Using GPAW 26.7.0 with GLLB-SC, we screen 11 crystals that contain oxygen one by one for a band gap of 3.8 eV within 0.2 eV. The calculations use structures previously relaxed with PBEsol.

The table gives the known mean atomic mass of every candidate.

| candidate | structure | mean atomic mass (u) |
|---|---|---|
| WO3 | P4/nmm | 57.96 |
| BiSbO4 | P2_1/c | 65.79 |
| Zr3GeO8 | I-42m | 39.52 |
| Y2WSiO8 | I-4 | 43.14 |
| TiSiO4 | Cmmm | 23.32 |
| ZrO2 | P4_2/nmc | 41.07 |
| KCaCO3F | P-6m2 | 22.60 |
| Ti3GeO8 | P-4m2 | 28.69 |
| Si3SnO8 | Fmm2 | 27.58 |
| ZrTiPb2O6 | R3m | 64.95 |
| HfSn3O8 | Pmmm | 55.22 |

For crystals that contain oxygen, earlier results link a higher mean atomic mass mostly to a smaller band gap. This guides the selection.

We start with BiSbO4, whose band gap comes out as 2.9 eV.

This is too low, so a crystal with a lower mean atomic mass follows: WO3 (57.96 u), giving 2.1 eV.

Contrary to the rule of thumb, WO3 moved the result away from the target. The mean atomic mass alone does not decide, and the search goes on. To raise the result, the next candidate has a lower mean atomic mass: Y2WSiO8 at 43.14 u, yielding 5.0 eV.

This is too high, so a crystal with a higher mean atomic mass follows: HfSn3O8 (55.22 u), giving 3.9 eV.

The search stops here: this is the crystal sought.